Finding the pressure that gives Sc2TiBiO6 (R32) a chosen mean nearest-neighbour distance

This section looks for the pressure at which Sc2TiBiO6 (R32) has a mean nearest-neighbour distance of 2.0150 Å. A deviation of 0.0007 Å is allowed. The calculations use PET-OMat-S in UPET 0.3.1. We were limited to runs at 0, 2, 4 and 6 GPa.

A first run is made at 4 GPa. It gives 2.0101 Å. So far the result is too low. Since pressure usually brings the atoms closer together, the next setting should be 2 GPa. The run with 2 GPa gives 2.0145 Å. This is within the tolerance. The search is complete.